Which thickness of a hydrogen-capped film with (11-20) faces gives Si (P6_3/mmc) a band gap of 1.89 eV, within 0.09 eV? Runs with HSE06@PBE in GPAW 26.7.0 settle the question. Structural relaxation preceded these calculations and used PBEsol. Calculations are available only at the following settings: 3.8, 5.7, 7.7 and 9.6 Å.

The search begins at 7.7 Å, with a result of 2.33 eV. This is too high, and one run does not show which way to go. A second run at 5.7 Å gives 2.89 eV. The last step led away from the target. At 9.6 Å, on the other side, the value is 1.95 eV. The result meets the target of 1.89 eV within the tolerance, so no further run is needed. The search took three runs.

The runs appear in the table below in the order in which they were carried out.

| thickness (Å) | band gap (eV) |
|---|---|
| 7.7 | 2.33 |
| 5.7 | 2.89 |
| 9.6 | 1.95 |